Which of 8 crystals that contain gallium has a volume per atom of 26.2 Å³, to within 0.5 Å³? To answer this, the volume per atom is calculated candidate by candidate with PBE, using VASP.

For every candidate the mean atomic mass is known in advance, and it is given in the table below.

| candidate | mean atomic mass (u) |
|---|---|
| GaH6 (Pm-3m) | 11 |
| Ga2Ge (I4/mmm) | 71 |
| Ga2SnO3 (R-3m) | 51 |
| GaRe4 (Im-3m) | 163 |
| Ga2TeS5 (Cmcm) | 53 |
| GaIn3SbN (P-6m2) | 92 |
| Ga3As2N (I-4m2) | 62 |
| ScGa2N3 (P3m1) | 38 |

The choice of candidate follows a trend seen in earlier results for crystals that contain gallium: where the mean atomic mass is higher, the volume per atom is mostly larger as well.

The calculation for Ga3As2N, the first candidate, yields 19.1 Å³. To raise the value toward the target, a crystal with a higher mean atomic mass is chosen next: GaIn3SbN, at 92 u, which gives 36.7 Å³. The straight line through the last two results hits the target near 74 u in mean atomic mass. Of the crystals left, Ga2Ge is nearest, with 71 u. It comes out at 19.2 Å³. With the target set at 26.2 Å³, the computed values and the rule behind the search indicate that the crystal sought should have a mean atomic mass somewhere between 71 u and 92 u. None of the untried candidates lies in that range, so the search ends after three runs. The result that came nearest was 19.2 Å³, obtained for Ga2Ge.